Which of 10 crystals with the antifluorite structure has a maximum zone-centre phonon frequency without LO shift of 179.93 cm⁻¹, within 9.00 cm⁻¹? The maximum zone-centre phonon frequency without LO shift is calculated for one candidate at a time with PBEsol in Quantum ESPRESSO. The following values of bulk modulus come from earlier calculations on the candidates.

| candidate | bulk modulus (GPa) |
|---|---|
| Na2O | 48.7 |
| Be2B | 148.8 |
| Hg2Ge | 54.9 |
| Ga2Pd | 110.5 |
| Ca2Pb | 30.9 |
| K2S | 20.8 |
| Li2S | 42.1 |
| Na2Te | 20.2 |
| Rh2P | 256.1 |
| Na2S | 29.6 |

For crystals with the antifluorite structure, earlier results suggest that the maximum zone-centre phonon frequency without LO shift is mostly higher where the bulk modulus is higher. The choice of candidates follows this trend. Starting with Hg2Ge, the maximum zone-centre phonon frequency without LO shift comes out at 88.88 cm⁻¹. That is too low, so a crystal with a higher bulk modulus comes next: Ga2Pd, whose bulk modulus is 110.5 GPa. It gives 182.55 cm⁻¹. This is the crystal the search was looking for, found after two runs.